For Hf3Se5S (R3), the question is what biaxial strain in the (0001) plane gives a band gap of 1.43 eV, within 0.01 eV. Runs at different settings were calculated in GPAW with HSE06@PBE. Before these calculations, the crystal structures were relaxed with r2SCAN+D3(BJ), which is another method. Only a fixed set of settings is available for the runs, namely -1, -0.5, 0, +0.5 and +1 %.

The search starts at 0 %, where the result is 1.36 eV. The value is below the target. Since a single run does not show the direction, a second run at −1 % is needed, and it gives 1.20 eV. A straight line through the last two runs reaches the target at about +0.44 %. The nearest setting available is +0.5 %, which gives 1.43 eV. The result is within the tolerance, so the search is complete after three runs.